The question is at which strain along [100] under uniaxial stress the volume per atom of Si2GeC5 (Cm) reaches 9.48 Å³, within 0.01 Å³. Calculations with PBE in VASP answer it. Runs are available only at -2, -1, 0, +1 and +2 %.

At +1 %, the first run gives 9.71 Å³. So far the result is too high. Because stretching a crystal usually gives it more volume, the search moved to 0 %. That run gave 9.63 Å³. From a straight line through the last two runs, the target lies at about -1.9 %. At -2 %, the nearest setting, the result is 9.49 Å³. The search finished after three runs. The last result is within the tolerance.